Search over pressure for Ta2Nb2CN3 (I4/mmm), target change in volume per atom -0.8 % within 0.1 %, using PBEsol in VASP. Runs are possible only at 2.5, 5, 7.5 and 10 GPa.

First run at 10 GPa: -2.8 %. With the first run at an end of the range and its value too low, only one direction is left. Running 7.5 GPa gives -2.1 %.

By a linear estimate the target lies at about 2.9 GPa. Next run at 2.5 GPa, the nearest setting: -0.8 %. That meets the target of -0.8 % within tolerance after three runs. Search complete.